To find which of 9 crystals that contain molybdenum reaches a Fermi velocity of 2.7 ×10⁵ m/s to within 0.1 ×10⁵ m/s, candidates were calculated in turn using SCAN as implemented in GPAW. The underlying structures are those obtained from an earlier relaxation with PBE.

The following table lists the candidates with their previously known mean atomic masses.

| candidate | mean atomic mass (u) |
|---|---|
| WMo (Cmmm) | 139.9 |
| TaNbMo2 (P2/m) | 116.4 |
| TiMo (Cmmm) | 71.9 |
| MnMoP2 (P-3m1) | 53.2 |
| TiMoCN (P3m1) | 42.5 |
| TaWMo2 (P2/m) | 139.2 |
| Ta2Mo (Fmmm) | 152.6 |
| MoN (WC type) | 55.0 |
| NiMo (P4/mmm) | 77.3 |

The choice was guided by earlier results for crystals that contain molybdenum, in which a higher mean atomic mass usually accompanied a higher Fermi velocity.

A calculation for WMo, the first candidate, yields 8.2 ×10⁵ m/s.

As the value is above the target, TiMoCN is chosen next for its lower mean atomic mass of 42.5 u, and it gives 2.7 ×10⁵ m/s.

Its result meets the target of 2.7 ×10⁵ m/s within the tolerance, which identifies it as the crystal sought.